The target is a lattice parameter a of 17.09 Å for MgZn2O3 (Cm). A deviation of up to 0.07 Å is acceptable. We change the share of Zn replaced by Cd and calculate with LDA in VASP. Keep in mind that only a few settings are available. They are 0, 25, 50, 75 and 100 %.

We begin at 75 %. The first run gives 17.69 Å. The result is above the target. We do not yet know the direction to move. We try 50 % and get 17.42 Å. A straight line through the two latest points crosses the target at roughly 19 %. So we go to 25 %, the nearest setting. This gives 17.11 Å. The result is close enough to the target of 17.09 Å. We can stop the search now.

Here are all the runs from this text, one per row, in the order they were made.

| share replaced (%) | a (Å) |
|---|---|
| 75 | 17.69 |
| 50 | 17.42 |
| 25 | 17.11 |